I wanted to find out which of 12 films with (11-20) faces had an electron affinity of 4.05 eV, within 0.08 eV. The candidates were calculated one at a time with vdW-DF-C09 in SIESTA. The crystal structures used here had been relaxed beforehand with PBEsol. From earlier calculations, the band gap of every candidate was already known. These values are listed below.

```
candidate          crystal structure    film  band gap (eV)
GaAs(11-20)                 wurtzite   6.0 Å          0.862
AlGa3AsP3(11-20)                 R3m   9.7 Å          0.852
CdSnP2(11-20)                    R3m   4.2 Å          1.350
MgZn4Se4S(11-20)                 R3m   4.0 Å          2.872
InBAsP(11-20)                   P3m1   3.7 Å          1.077
ScAlN2(11-20)                   P3m1  10.0 Å          2.310
NaSnN(11-20)                  P6_3mc   8.3 Å          0.648
Cd5Te2SeS2(11-20)                R3m   4.3 Å          2.263
ZnSiBiAs(11-20)                  R3m   4.2 Å          0.780
CdPbSeS(11-20)                   R3m   4.1 Å          1.878
Ga2PN(11-20)                    P3m1   5.3 Å          1.057
LiTaO3(11-20)                    R3c   5.1 Å          3.881
```

Earlier results showed a trend for films with (11-20) faces: those with a larger band gap mostly had a smaller electron affinity. This guided which candidate was tried. The first candidate was GaAs(11-20), with a calculated electron affinity of 4.44 eV. This was too high, so a crystal with a larger band gap was chosen next: CdSnP2(11-20), whose band gap was 1.350 eV. It gave 4.09 eV. The result was within the tolerance, so this crystal was the one looked for.